Calculations with PBEsol, carried out in GPAW for one candidate after another, are used to find which of 10 crystals that contain vanadium has a volume per atom of 12.4 Å³ within 0.3 Å³. For every candidate the mean atomic mass is known in advance. The values are given below.

| candidate | structure | mean atomic mass (u) |
|---|---|---|
| Ti7V | P-6m2 | 48.25 |
| VSiC2 | R3m | 25.76 |
| VO2 | fluorite | 27.65 |
| TaV3O10 | P1 | 35.27 |
| Li2TaVGa2S8 | C2/m | 45.84 |
| ZrHfV2O8 | P422 | 41.63 |
| VAlRe2 | F-43m | 112.59 |
| VC | P6_3/mmc | 31.48 |
| NbVPC | R3m | 46.71 |
| VCrSe2 | P-3m1 | 65.22 |

In the search that follows, one guide is the trend seen earlier for crystals that contain vanadium: where the mean atomic mass is higher, the volume per atom is mostly larger as well.

For TaV3O10, the first candidate, the calculation gives 10.8 Å³. Since the value falls short of the target, the search moves to NbVPC, whose mean atomic mass of 46.71 u is higher. Its result is 12.3 Å³. With this result inside the tolerance, the search among the crystals stops here.